Calculations with PET-MAD-S 1.6 in UPET tell us at which share of P replaced by As the lattice parameter a of GaP (zinc blende) equals 5.611 Å within 0.010 Å. Only the settings 0, 25, 50, 75 and 100 % are available for a run, and the search stays within them.

The first run, at 100 %, gives 5.673 Å. The search starts at the end of the available range, but the value there is too high. As a result, every remaining candidate lies on one side, and 50 % comes next. It yields 5.562 Å.

A straight line through the last two runs reaches the target at about 72 %. The nearest available setting is 75 %, and it gives 5.618 Å. This lies within the tolerance, so the search stops after three runs.